## Matching a target band gap within a set of crystals of space group P2_1/c that contain oxygen

We want to find, among 9 crystals of space group P2_1/c that contain oxygen, one whose band gap is 1.9 eV to within 0.1 eV. Each candidate is calculated in turn with AM05 in VASP. Before these calculations, all structures were relaxed with r2SCAN.

Below, each candidate is shown with its mean atomic mass, known beforehand.

```
candidate  mean atomic mass (u)
TaNO                         70
TaPO                         76
LaTaO4                       64
YTaO4                        56
HfO2                         70
TaIrO4                       73
ZrO2                         41
TaAsO                        91
ScTaO4                       48
```

Earlier results for crystals of space group P2_1/c that contain oxygen show that those with a higher mean atomic mass mostly have a smaller band gap, and this guides which candidate to try next.

A first calculation for TaIrO4 gives a band gap of 0.2 eV. Below target. The next choice is YTaO4, with a lower mean atomic mass of 56 u. Its result is 2.7 eV. A linear estimate based on the last two results points to a mean atomic mass of about 61 u. Among the candidates still open, LaTaO4 (64 u) is nearest, giving 2.7 eV. That is too high, so a crystal with a higher mean atomic mass is next: TaNO, whose mean atomic mass is 70 u. It gives 1.9 eV. This is the crystal we were looking for, so the search ends here, after four runs.